## NaRhO2 (R-3m): mean nearest-neighbour distance against biaxial strain in the (0001) plane

At which biaxial strain in the (0001) plane does the mean nearest-neighbour distance of NaRhO2 (R-3m) come to 2.1382 Å? The answer is found by calculations with PBEsol in VASP. A deviation of up to 0.0009 Å is accepted. Calculations are restricted to the settings -0.75, 0, +0.75 and +1.5 %.

Run one uses -0.75 %. It yields 2.1321 Å. The value so far is too low. Since stretching a crystal usually moves its atoms apart, the next setting is taken from the side this points to. That setting is 0 %. It gives 2.1377 Å. The result is close enough to the target. The search finishes after two runs.